The aim is to find the biaxial strain in the (110) plane at which Bi2SeO2 (I4/mmm) has a minimum direct gap of 1.344 eV, to within 0.020 eV. Each trial setting is calculated with vdW-DF-cx using Quantum ESPRESSO 7.5. The crystal structures used here had been relaxed beforehand with PBEsol. Runs are available at 0, +1.2, +2.4 and +3.6 % and at no other settings.

At 0 %, the starting point, the calculation yields 1.471 eV.

With the first run at a limit of the range and its value too high, the remaining choices all lie on one side. The run at +2.4 % yields 1.224 eV.

From the last two results, a linear estimate places the target at roughly +1.2 %. The run at +1.2 %, the nearest available setting, yields 1.351 eV.

That is within the tolerance, and the search stops here, after three runs in total.